The question for AlGaIn2As2P2 (Pm) is at which biaxial strain in the (010) plane its volume per atom reaches 24.8 Å³, within 0.1 Å³. We answer it with SevenNet-0 calculations in SevenNet. The choice is restricted to the settings we can actually run, which are 0, +1.2, +2.4 and +3.6 %.

Starting point: +2.4 %, which gives 25.5 Å³. So far the result is too high. We know that stretching a crystal usually gives it more volume, so that points to +1.2 % as the next setting. It gives 25.2 Å³.

From the last two runs, a linear estimate lands at about -0.4 %. The closest setting we can use is 0 %. Result: 24.8 Å³. Close enough to the target of 24.8 Å³, so we are done after three runs.